**Which strain along [0001] under uniaxial stress brings MgB2 (P6/mmm) to the wanted basal-plane product of resistivity and mean free path?**

Our target is a basal-plane product of resistivity and mean free path of 8.589 ×10⁻¹⁶ Ω m² for MgB2 (P6/mmm), within 0.020 ×10⁻¹⁶ Ω m². We vary the strain along [0001] under uniaxial stress and calculate each setting with PBE in VASP. We restrict the search to -1.6, -0.8, 0, +0.8 and +1.6 %, since the setup allows runs at these settings only.

The first run, at 0 %, gives 8.488 ×10⁻¹⁶ Ω m².

We are below the target, but one result cannot show the direction. A second run at -0.8 % gives 8.581 ×10⁻¹⁶ Ω m².

That meets the tolerance, and the search for 8.589 ×10⁻¹⁶ Ω m² ends here.